## Finding the strain along [001] under uniaxial stress that gives Nb2V2CN3 (Imm2) a chosen transverse strain

What strain along [001] under uniaxial stress gives Nb2V2CN3 (Imm2) a transverse strain of 0.52 %, within 0.05 %? PET-MAD-S 1.6 calculations in UPET provide the answer. Calculations are available only at -3, -1.5, +1.5 and +3 %.

The first result, at +1.5 %, is −0.23 %. So far the result is too low, and a crystal that is stretched in one direction usually shrinks across it. The search therefore continues with −3 %, giving 0.54 %. This meets the target of 0.52 % within the tolerance after two runs.